### On locating a prescribed energy above the bulk among single layers that contain tellurium

The aim is to identify, among 11 single layers that contain tellurium, one with an energy above the bulk of 0.553 J/m² within 0.008 J/m². The candidates are calculated one after the other with PBE+D3(BJ) in CP2K 2026.2.

For each candidate, the mean nearest-neighbour distance has already been calculated. The values are given below.

| candidate | mean nearest-neighbour distance (Å) |
|---|---|
| GaSbTeSe2 | 2.7701 |
| In3Te4 | 2.9474 |
| Sb2TeSe2 | 2.8920 |
| Sb2Te3 | 3.0418 |
| LaTe3 | 3.1934 |
| BiSbTe3 | 3.0680 |
| GaTlGe2Te2 | 2.6224 |
| Bi2Sb2Te3Se3 | 2.9520 |
| BiTeCl | 2.9857 |
| GaIn3Te2Se2 | 2.6686 |
| Al2TeSe | 2.5527 |

The choice is guided by a trend seen in earlier results for single layers that contain tellurium: among them, a larger mean nearest-neighbour distance mostly goes with a higher energy above the bulk.

1. The search begins with Sb2TeSe2, and its energy above the bulk is found to be 0.508 J/m².
2. The value is too low. The next candidate is therefore Sb2Te3, whose mean nearest-neighbour distance is larger, at 3.0418 Å, and for which 0.489 J/m² is obtained.
3. For Sb2Te3, the result departs from the target instead of approaching it. The mean nearest-neighbour distance therefore cannot be the sole guide, and the search goes on. Since the value falls short of the target, a candidate with a larger mean nearest-neighbour distance is chosen, namely LaTe3 (3.1934 Å). The calculation yields 0.548 J/m².

After three runs, LaTe3 is found to meet the target, with 0.548 J/m².